Finding the biaxial strain in the (100) plane that gives Cu2HgGeS4 (I-42m) a chosen strain normal to the plane

For Cu2HgGeS4 (I-42m), the strain normal to the plane should reach 1.184 %, within 0.300 %. The biaxial strain in the (100) plane needed is found with PBEsol in GPAW 26.7.0. The choice is limited to -2, -1, +1 and +2 %, since runs are possible only there.

The first result, at +2 %, is -2.626 %. So far the result is too low, and a crystal that is stretched in a plane usually gets thinner across it. The search therefore continues with -1 %, giving 1.324 %. The result is within the tolerance, and no further run is needed.